This memo tracks a search: for LaAlO3 (R-3c), what pressure brings the band gap to 5.48 eV within 0.01 eV? Each run uses HSE06 in VASP. We did not relax the structures in this step. That had already been done with PBEsol. The settings available for runs are 0, 3, 6 and 12 GPa, and only those.

We start at 0 GPa and get 5.54 eV. Run one was already at the end of the range, and the value was too high. That leaves one direction to go, so the next run used 6 GPa. Result: 5.48 eV. That result is within the tolerance, which wraps up the search after two runs.